### Finding the share of Ag replaced by Pt that gives Al2AgAu (P-1) a chosen density

The task is to find the share of Ag replaced by Pt at which the density of Al2AgAu (P-1) reaches 9.9 g/cm³, within 0.1 g/cm³. We answer this with r2SCAN calculations in the unnamed plane-wave code. Only the settings 0, 25, 50, 75 and 100 % can be used for runs.

At 25 %, the first calculation gives 9.4 g/cm³. Since the result is too low and a single point says nothing about the direction, we add a run at 75 %, which gives 10.6 g/cm³. Drawing a straight line through the last two results, we expect the target near 46 %. We run the closest available setting, 50 %, and get 9.9 g/cm³. With that, the target is reached within the tolerance and the workflow stops.